Among 14 crystals that contain selenium, the aim was to find one whose band gap is 2.720 eV, give or take 0.050 eV. Each candidate was calculated in turn with G0W0@PBEsol, using VASP 6.6.1. The crystal structures themselves come from an earlier relaxation with HSE06. The mean atomic mass of each candidate, which was already available, is shown in the table that follows.

```
candidate    structure  mean atomic mass (u)
MgZnSe2            R3m                    62
Cu2SeC2SN2          Pm                    36
ZnBeTeSe          Ima2                    70
Mg3ZnSe2S2          Pm                    45
CuSeCN             R3m                    42
Be2Cd3Se4S       I-4m2                    70
Cu4Se3C4SN4        R3m                    39
ZnBeTeSe          Pmm2                    70
Mg3ZnSe2S2        Cmm2                    45
Mg2CdSeS2       Cmc2_1                    51
Mg3ZnSe4         P-43m                    57
Cu4SeC4S3N4        R3m                    33
ZnBeTeSe        P222_1                    70
ZnBeTeSe         I-4m2                    70
```

For crystals that contain selenium, previous results suggest that where the mean atomic mass is higher, the band gap is mostly smaller. I let that guide the search. For Be2Cd3Se4S, the first candidate, the band gap came out as 1.815 eV. Since the result is below the target, I picked Mg3ZnSe2S2 (Pm), whose mean atomic mass is lower, at 45 u. It came out at 3.639 eV. A linear estimate from the last two points suggests a mean atomic mass of roughly 58 u. The closest remaining candidate is Mg3ZnSe4 at 57 u, which gave 3.451 eV. Since the result is above the target, I picked MgZnSe2, whose mean atomic mass is higher, at 62 u. It came out at 2.703 eV. This crystal fits the target, so no further candidates needed checking.